# YZr2Hf (Pmm2): matching a target lattice parameter b by varying the share of Zr replaced by Ti

The question was at which share of Zr replaced by Ti the lattice parameter b of YZr2Hf (Pmm2) reached 5.1421 Å, within 0.0100 Å. We answered it with PBE calculations in Quantum ESPRESSO. The answer had to come from runs at 0, 25, 50, 75 and 100 %. Those were the only settings allowed.

We started at 50 %. The result was 5.0753 Å. This was too low. With one run only, the direction was unknown. A run at 100 % gave 4.9256 Å. The linear estimate from the last two runs was about 28 %. The nearest setting we could use was 25 %. There the value was 5.1445 Å. This was within the tolerance. The search stopped.

All runs described above are collected here, in the order in which they were done.

| share replaced (%) | b (Å) |
|---|---|
| 50 | 5.0753 |
| 100 | 4.9256 |
| 25 | 5.1445 |